We calculate the ionisation energy of 15 films that contain tellurium one by one with r2SCAN in GPAW 26.7.0 until one reaches 5.59 eV within 0.05 eV.

Earlier calculations give the band gap of each candidate, as the following table lists.

| candidate | crystal structure | film | band gap (eV) |
|---|---|---|---|
| ZnBeHgTe3(010) | Cm | 8.5 Å | 1.99 |
| Cd3TeSe2(10-10) | P6_3mc | 7.6 Å | 1.45 |
| BaTeO3(001) | P2_1/m | 13.5 Å | 3.04 |
| HgCdTe2(11-20) | P3m1 | 6.9 Å | 1.76 |
| Hg2TeS(11-20) | R3m | 6.6 Å | 1.06 |
| Cu2GeTeS2(100) | Imm2 | 3.9 Å | 0.66 |
| InBiTe2(11-20) | R-3m | 9.0 Å | 0.36 |
| BaTeS2(100) | P-42_1m | 3.6 Å | 1.23 |
| Cs2TeCl6(111) | Fm-3m | 18.1 Å | 2.94 |
| Pb2TeS(11-20) | R-3m | 4.4 Å | 1.76 |
| SrCaTe2(001) | – | 13 Å, Ca at the surface | 2.30 |
| Cd2HgTe2Se(11-20) | P3m1 | 9.0 Å | 1.36 |
| MgPb2Te2Se(110) | I4mm | 6.3 Å | 1.00 |
| CdTe(11-20) | wurtzite | 9.2 Å | 2.08 |
| HgTe(110) | zinc blende | 13.8 Å | 0.65 |

For films that contain tellurium, earlier results link a larger band gap to a mostly higher ionisation energy, and the search relies on this link. We calculate HgTe(110) first and obtain 5.10 eV. The value falls short of the target, so we move to Cd3TeSe2(10-10), whose band gap of 1.45 eV is larger. It gives 5.58 eV. The value lies within the tolerance, so this is the crystal in question and no further candidates need checking.